**Adjustment of biaxial strain in the (0001) plane to a target in-plane stress in In5BP2N4 (P3m1)**

We determine the biaxial strain in the (0001) plane for which the in-plane stress of In5BP2N4 (P3m1) comes to 4.08 GPa, within 0.40 GPa, by a sequence of calculations with PBEsol in VASP. At settings other than -2, -1, +1 and +2 %, no runs could be done.

The search begins at -1 %, where the result is -2.15 GPa. The current result is too low, and more stretching needs more tensile stress. This fixes the side on which the next setting is chosen. At +1 % the calculation gives 2.15 GPa.

A straight line through the last two runs reaches the target at about +1.9 %. The nearest available setting is +2 %, which gives 4.06 GPa. The result therefore agrees with the target of 4.08 GPa within the tolerance, and no further run is needed.